### In search of the right pressure: the lattice parameter a of Mo (bcc)

At which pressure does the lattice parameter a of Mo (bcc) reach 3.0956 Å, within 0.0030 Å? Calculations with MEAM in LAMMPS are used to answer this question. Within this study, a crystal can be computed at 0, 5, 10 and 15 GPa only.

A first calculation at 0 GPa yields 3.1465 Å. It is well established that pressure usually shortens the lattice parameters. As the current result was too high, the setting 5 GPa was the sensible next choice, and it returned 3.1277 Å. On a linear estimate from the last two runs, the target lies near 13.5 GPa. The nearest setting on offer is 15 GPa, with a result of 3.0945 Å. That is close enough to the target of 3.0956 Å, so the search stops after three runs.